On the biaxial strain in the (001) plane required for a chosen mean nearest-neighbour distance in BaTaO3 (cubic perovskite)

This study identifies, by calculation, the biaxial strain in the (001) plane required for the mean nearest-neighbour distance of BaTaO3 (cubic perovskite) to equal 2.21 Å within 0.01 Å. All runs use PBEsol as implemented in VASP. Runs are available exclusively at -3, -2, -1 and 0 %, and no intermediate settings were examined.

An initial run at -3 % yields 2.16 Å. The result to date is too low. It is established that stretching a crystal usually moves its atoms apart, so the search continues with -2 %, for which a value of 2.18 Å is obtained. The last step moved in the right direction but not far enough, so the next run is at -1 %, further along. It gives 2.19 Å. The direction of the last step was correct but its size too small. Continuing to 0 % gives 2.21 Å. Agreement with 2.21 Å is thus achieved within the tolerance, concluding the search after four runs.